For ZnCo2Si (P4/mmm), we are looking for the share of Zn replaced by Cd that gives a density of states near the Fermi level of 0.55 states/eV per atom within 0.02 states/eV per atom. Each run is a PBEsol calculation in SIESTA 5.4.2. For now, the set of settings we can run is limited to 0, 33.3, 66.7 and 100 %.

We started at 66.7 % and got 0.67 states/eV per atom. That is too high, and one run doesn't tell us which way to go, so we tried 33.3 % next. It gives 0.60 states/eV per atom. Following a straight line through the last two runs, the target should be near 9 %. At 0 %, the nearest setting available, we get 0.52 states/eV per atom. Between the neighbouring settings 0 % and 33.3 % lies the target of 0.55 states/eV per atom, and neither result lands within the tolerance. The nearest is 0 % at 0.52 states/eV per atom. For reference, a straight line through both results hits 0.55 states/eV per atom at about 12 %.